# Screening films with (110) faces for a target electron affinity

The task is to find, among 10 films with (110) faces, one whose electron affinity is 3.154 eV to within 0.200 eV. Each candidate is calculated separately with LDA in VASP. The band gap of the candidates, from earlier calculations, is as follows.

| candidate | crystal structure | film | band gap (eV) |
|---|---|---|---|
| LuScAl2N4(110) | – | 8 Å, Lu at the surface | 0.7 |
| BaCdTe2(110) | – | 10 Å, Cd at the surface | 0.4 |
| RbBr(110) | CsCl type | 22.4 Å | 3.7 |
| SnSeS(110) | I4_1md | 10.6 Å | 0.5 |
| ScAlN2(110) | P4/mmm | 10.7 Å | 1.1 |
| Si6SbN5O3(110) | – | 14 Å, Sb at the surface | 0.6 |
| BaTe(110) | – | 10 Å, Ba at the surface | 1.4 |
| CdO(110) | – | 14 Å, Cd at the surface | 0.3 |
| TiO2(110) | I4_1/amd | 5.3 Å | 2.8 |
| SrF2(110) | fluorite | 12.0 Å | 5.8 |

The choice is guided by earlier results for films with (110) faces, in which a larger band gap mostly comes with a smaller electron affinity. For the first candidate, BaCdTe2(110), the calculation gives 5.505 eV. To bring the value down, we pick a crystal whose band gap is larger: TiO2(110), at 2.8 eV. The result is 4.705 eV. This is too high, so the next candidate should have a larger band gap: RbBr(110), with 3.7 eV. It gives 1.698 eV. We can now state the result of the search. Based on what has been computed and on the rule that directed the choices, the band gap we are looking for lies between 2.8 eV and 3.7 eV. No untried candidate falls within these limits. The closest result remains that of RbBr(110), at 1.698 eV.